Biaxial strain in the (001) plane required for a specified minimum direct gap in AlP (zinc blende)

The task is to determine the biaxial strain in the (001) plane that brings the minimum direct gap of AlP (zinc blende) to 3.942 eV within 0.020 eV. All runs use rSCAN in GPAW. The accessible settings are limited to -1, 0, +1 and +2 %.

A first calculation at 0 % returns 3.882 eV. The value is too low, and the direction of change is not yet known. A second run at +2 % gives 3.564 eV.

Since the last step moved away from the target, the next setting is −1 %, on the other side. The result is 3.942 eV. This satisfies the tolerance, so no further runs are needed. Total: three runs.

The table below lists every run described above, in order of execution.

| strain (%) | minimum direct gap (eV) |
|---|---|
| 0 | 3.882 |
| 2 | 3.564 |
| −1 | 3.942 |